Strain normal to the plane of Si4Sn (R-3m) tuned by biaxial strain in the (10-10) plane

Goal: a strain normal to the plane of -0.7 % (within 0.1 %) for Si4Sn (R-3m), to be reached by adjusting the biaxial strain in the (10-10) plane. All runs used PET-OMat-S in UPET. Settings available for the runs: -2.4, -1.2, +1.2 and +2.4 %. Nothing in between could be run.

First run at +2.4 %: -1.3 %. The value so far was too low. Since a crystal that is stretched in a plane usually gets thinner across it, the next run used -1.2 %, on the side this pointed to, and gave 0.8 %. The last two results, joined by a straight line, put the target near +1.4 %. The next run was at +1.2 %, the closest available, and gave -0.7 %. The search ended here, since the result was inside the tolerance. Total: three runs.